The target is a volume per atom of 15.65 Å³ (within 0.03 Å³) for WMo (Cmmm). Calculations with MACE-MPA-0 in MACE locate the required biaxial strain in the (100) plane. The accessible settings are limited to -3, -2, -1 and 0 %.

A first calculation at -3 % returns 15.31 Å³. At this stage the result is too low. It is known that stretching a crystal usually gives it more volume. The search therefore moves to -2 %, which yields 15.48 Å³.

The linear estimate from the last two runs is about -1.0 %. At -1 %, nearest to it, the result is 15.66 Å³. This meets the target: at -1 %, the value is 15.66 Å³, after three runs.